I want to find the strain along [0001] under uniaxial stress at which ZrFe2PbO6 (R3) has a density of 6.881 g/cm³, within 0.006 g/cm³. For this I use PBE in VASP 6.6.1. The runs I have available cover -1, 0, +1 and +2 % and nothing in between.

The first run, at +1 %, gives 6.798 g/cm³. Since the value is too low and stretching a crystal usually lowers its density, I shift to -1 %. The result there is 6.880 g/cm³. This is close enough to the target of 6.881 g/cm³, and the search ends after two runs.